The mean nearest-neighbour distance of Si3Sn2 (Cm) as a function of biaxial strain in the (001) plane: work so far

Using GFN1-xTB in tblite, we search for the biaxial strain in the (001) plane that brings the mean nearest-neighbour distance of Si3Sn2 (Cm) to 2.5060 Å, accepting any result within 0.0020 Å. Only the settings -2, -1, 0, +1 and +2 % are available for runs.

The first run, at -1 %, gives 2.4812 Å. Our current value was too low. Physics helps here: stretching a crystal usually moves its atoms apart. That fixes the side of the next setting, 0 %, and the run there gave 2.4892 Å. The last two runs define a straight line that crosses the target at about +2.1 %. At +2 %, the closest setting we can use, the result is 2.5068 Å. This result is inside the tolerance, so the search is complete.